Among 13 crystals that contain barium, I searched for the one whose band gap is 1.1 eV, with a tolerance of 0.1 eV. I calculated the band gap for each candidate in turn using PBE in CP2K.

The table below lists the formation energy of each candidate, taken from earlier calculations.

| candidate | structure | formation energy (eV/atom) |
|---|---|---|
| BaCaF4 | P4/mmm | -3.84 |
| BaSrPt2As2 | P-3m1 | -0.97 |
| BaHfZn2 | P4/mmm | -0.04 |
| BaSn | Cmcm | -0.72 |
| BaNaHfBiO6 | F-43m | -2.20 |
| BaSrNbO4 | I4mm | -2.74 |
| Ba2ZrHfO6 | Fm-3m | -3.37 |
| BaSn2PbO6 | P4/nbm | -1.67 |
| BaSrPtO4 | I4mm | -1.81 |
| BaGaAgF6 | P312 | -2.68 |
| Ba4TiSn3O12 | Im-3m | -2.31 |
| BaZrPb2O7 | Imma | -1.80 |
| BaCaTa2O6 | I-42m | -2.87 |

Since earlier results for crystals that contain barium show that a higher formation energy mostly means a smaller band gap, I used the formation energy to decide where to look next.

The first candidate I calculated was BaCaF4, and its band gap came out as 6.1 eV.

To bring the result down, I went to BaSrPt2As2, which has a higher formation energy (-0.97 eV/atom). Its result was 0.0 eV.

From a linear estimate based on the last two results, the target should lie near a formation energy of -1.49 eV/atom. The closest remaining candidate was BaSn2PbO6, at -1.67 eV/atom, which gave 1.1 eV.

That meets the target of 1.1 eV within the tolerance, so this is the crystal I wanted, found after three runs.